For HfN (rock salt) we seek the pressure that brings its mean nearest-neighbour distance to 2.2507 Å, allowing a tolerance of 0.0006 Å. The calculations are run with r2SCAN in the unnamed plane-wave code. Only the settings 0, 1.5, 3 and 4.5 GPa can be computed. Intermediate values are not available.

The first run, at 0 GPa, gives 2.2626 Å. Our value is too high at this stage. Since pressure usually brings the atoms closer together, the next setting to try is 1.5 GPa, and it gives 2.2587 Å. Drawing a straight line through the two most recent results, we expect the target near 4.6 GPa. We therefore run at 4.5 GPa, the closest setting to hand, and obtain 2.2510 Å. This meets the target of 2.2507 Å within the tolerance, and the search ends after three runs.